This section finds the strain along [1-100] under uniaxial stress that gives GaInSb2 (P3m1) a volume per atom of 31.132 Å³, within 0.040 Å³. All runs used PET-OMAD-S as implemented in UPET 0.3.1. Only -3, -1.5, 0, +1.5 and +3 % are available as settings for the runs.

The run at 0 % gives 31.543 Å³.

It is known that stretching a crystal usually gives it more volume. The result so far was too high, so the next setting was -3 %. This gave 31.118 Å³.

This meets the target within the tolerance. The search required two runs.